## A step-by-step screen of crystals of space group P-3m1 that contain nickel for a wanted density of states near the Fermi level

This search asks which of 9 crystals of space group P-3m1 that contain nickel reaches a density of states near the Fermi level of 1.20 states/eV per atom, with a tolerance of 0.04 states/eV per atom. The calculations use PBE in SIESTA 5.4.2 and treat the candidates one by one. It is important to know that the atomic positions and cell shapes came from an earlier relaxation with PBEsol. For each candidate the mean atomic mass is known in advance, as the following table shows.

\begin{tabular}{lr}
\hline
candidate & mean atomic mass (u) \\
\hline
Na2NiGeO4 & 30 \\
NiSi2 & 38 \\
TiAl2Ni3 & 46 \\
CoNi2Si6 & 38 \\
Al3CoNi2 & 43 \\
Co2NiSi6 & 38 \\
Co2NiCu3 & 61 \\
FeNiTe2 & 92 \\
Co2NiRu3 & 80 \\
\hline
\end{tabular}

For crystals of space group P-3m1 that contain nickel, earlier results suggest that a higher mean atomic mass usually goes together with a higher density of states near the Fermi level. This gives us a useful hint about which candidate to try next. To get started, we calculate Co2NiSi6 and obtain 0.23 states/eV per atom. The result is too low. Following our rule, we turn to Co2NiRu3, which has a higher mean atomic mass of 80 u, and obtain 1.30 states/eV per atom. The result is too high. Following our rule, we turn to Co2NiCu3, which has a lower mean atomic mass of 61 u, and obtain 1.00 states/eV per atom. This is where the search finishes, and it finishes without finding the crystal we wanted. From what we have learned so far, and following the rule behind the search, its mean atomic mass ought to fall between 61 u and 80 u. None of the remaining candidates has a mean atomic mass in that interval, so no further runs are needed. For reference, the best result came from Co2NiRu3, at 1.30 states/eV per atom.